Out of 11 crystals that contain barium, we want the one with a formation energy of −2.636 eV/atom, within 0.100 eV/atom. Candidates are calculated in turn with r2SCAN, using the unnamed code. For all candidates the mean atomic mass is known in advance:

| candidate | structure | mean atomic mass (u) |
|---|---|---|
| Ba3HfTi2O9 | P-3m1 | 55.3 |
| BaCdSeO | Pm | 86.2 |
| BaIn2 | P4/nmm | 122.3 |
| Ba4Zr3HfO12 | P4/mmm | 59.7 |
| BaZnSi | P6_3/mmc | 76.9 |
| BaSrZrPbO6 | Pmmm | 61.9 |
| Ba2SrS3 | Immm | 76.4 |
| BaCaZr2O6 | Cmmm | 45.6 |
| BaZrO3 | cubic perovskite | 55.3 |
| Ba3SeS2 | P-3m1 | 92.5 |
| Ba2TaAsO6 | Fm-3m | 62.7 |

Among crystals that contain barium, a higher mean atomic mass has mostly gone with a higher formation energy in earlier results. That guides which candidate we try. The first candidate is BaZrO3, and its formation energy comes out as −3.599 eV/atom. Below the target, so a higher mean atomic mass is next: Ba2SrS3 with 76.4 u. Result: −2.445 eV/atom. Since that is too high, we choose Ba2TaAsO6, with a lower mean atomic mass of 62.7 u, and obtain −2.674 eV/atom. That matches the target −2.636 eV/atom within the tolerance, so this is the crystal we wanted.